We want to find the strain along [001] under uniaxial stress at which MgCdTe2 (P4/mmm) has a Fermi velocity of 4.536 ×10⁵ m/s, within 0.010 ×10⁵ m/s. To find it, we use calculations with LDA, carried out in VASP. Calculations are available only at the following settings: -1.5, -1, -0.5 and 0 %.

We start at -1 % and obtain 4.609 ×10⁵ m/s. The result is too high, but one run says nothing about the direction. A second run at -1.5 % gives 4.698 ×10⁵ m/s. From a straight line through the two most recent results, the target lies at about -0.59 %. So the next run is at -0.5 %, the nearest available setting. It gives 4.537 ×10⁵ m/s. That is close enough to 4.536 ×10⁵ m/s, and the search stops after three runs.